Finding the biaxial strain in the (001) plane that sets the maximum zone-centre phonon frequency without LO shift of SiO2 (I-42d)

The question is at which biaxial strain in the (001) plane the maximum zone-centre phonon frequency without LO shift of SiO2 (I-42d) reaches 1108 cm⁻¹, within 1 cm⁻¹. Calculations with PBE in VASP 6.6.1 answer it. Runs are available only at 0, +0.5, +1 and +1.5 %.

The search starts at 0 %. The result is 1102 cm⁻¹. The starting setting was the most extreme one available. Its value fell short of the target. Settings on the far side do not exist, so the search moved the other way. With +0.5 %, the value is 1105 cm⁻¹. A straight line through the last two runs reaches the target at about +1.00 %. The nearest available setting is +1 %. It gives 1108 cm⁻¹. The target of 1108 cm⁻¹ is reached within the tolerance. The search ends here after three runs.